### NbAlO4 (Pnc2): solving for the biaxial strain in the (100) plane that yields a given density

The question here is at which biaxial strain in the (100) plane the density of NbAlO4 (Pnc2) reaches 5.098 g/cm³, within 0.008 g/cm³. We answer it with PBEsol calculations in Quantum ESPRESSO 7.5. Calculations are possible at -2.25, -1.5, -0.75 and 0 %, and at no other settings.

Our first setting is -2.25 %, which gives 5.202 g/cm³. So far the value is too high, and stretching a crystal usually lowers its density. That points to -1.5 % as the next setting, and it gives 5.149 g/cm³. Going by a straight line through the two latest results, the target should be at roughly -0.78 %. So we take -0.75 %, the nearest available, and obtain 5.097 g/cm³. The result falls within the tolerance, which completes the search.